## Searching among films that contain tellurium for a target ionisation energy

The aim is to find which of 11 films that contain tellurium has an ionisation energy of 6.209 eV, within 0.070 eV. The ionisation energy is calculated for one candidate at a time with PBEsol in GPAW 26.7.0. Earlier calculations give the following values of mean nearest-neighbour distance for the candidates.

| candidate | crystal structure | film | mean nearest-neighbour distance (Å) |
|---|---|---|---|
| RbHfAgTe3(010) | P2_1/m | 8.3 Å | 2.856 |
| Ge5Te4S(010) | Cm | 6.1 Å | 2.595 |
| K4TeSe(11-20) | R-3m | 11.1 Å | 3.262 |
| BaTe(110) | rock salt | 19.7 Å | 3.414 |
| Sn2TeS(11-20) | R-3m | 8.5 Å | 2.719 |
| Hg3Te2Se(11-20) | P3m1 | 9.0 Å | 2.689 |
| SnPbTeSe(11-20) | R3m | 8.8 Å | 2.838 |
| PbTe(110) | rock salt | 9.1 Å | 3.032 |
| TeO2(001) | P4_32_12 | 7.4 Å | 1.886 |
| ReMoTe2S2(110) | Imm2 | 10.0 Å | 2.449 |
| MgCdTeS(11-20) | R3m | 6.5 Å | 2.504 |

For films that contain tellurium, earlier results show that a larger mean nearest-neighbour distance mostly goes with a lower ionisation energy, and the choice of candidates followed this trend.

Starting with Hg3Te2Se(11-20), the calculated ionisation energy is 5.027 eV.

This is too low, so a crystal with a smaller mean nearest-neighbour distance is next: TeO2(001), whose mean nearest-neighbour distance is 1.886 Å. It gives 6.244 eV.

The search stopped here, since this crystal gives the required value within the tolerance.